Target: a band gap of 1.48 eV, within 0.10 eV. Candidates: 12 crystals that contain germanium. Method: PBE+D3(BJ) in CP2K, one candidate per run. The structures used here come from a prior relaxation with PBEsol.

Known beforehand for all candidates is the mean atomic mass, given here:

```
candidate    structure  mean atomic mass (u)
Zn2SiGeN4           Pc                  35.9
Si2Ge3C           Imm2                  47.7
Si6GeSnO16          C2                  25.7
Rb2Ge2I3Br3         Cm                  93.7
Si3Ge3N8            R3                  29.6
Si4Ge2SnC3        P3m1                  41.2
Ge3Sn             C2/m                  84.1
Ge2Sn             C2/m                  88.0
Ge2SiN4             Cc                  32.8
Si3GeSn2            Cm                  65.7
Tl2Ge2I3Br3         Cm                 117.4
Si2GeC            P3m1                  35.2
```

Earlier results for crystals that contain germanium show that those with a higher mean atomic mass mostly have a smaller band gap. This guides the choice of candidates. First, Si6GeSnO16 is calculated. Result: 4.01 eV. This is too high, so the next candidate has a higher mean atomic mass: Ge3Sn, with 84.1 u. It gives 0.00 eV. Linear estimate from the last two results: a mean atomic mass of about 62.5 u. The closest remaining candidate is Si3GeSn2, at 65.7 u. Result: 0.00 eV. The result falls short of the target. Next comes Si2GeC, whose mean atomic mass is lower at 35.2 u. Result: 0.00 eV. This is too low, so the next candidate has a lower mean atomic mass: Si3Ge3N8, with 29.6 u. It gives 2.98 eV. Fitting a straight line to the last two points places the target near a mean atomic mass of 32.4 u. Ge2SiN4, with 32.8 u, is nearest among those left and yields 2.68 eV. Total: six runs. Expected mean atomic mass of the wanted crystal, from the data and the guiding rule: 32.8 u to 35.2 u. No untried candidate lies within these bounds, so the search closes here. The closest result was that of Ge2SiN4, with 2.68 eV.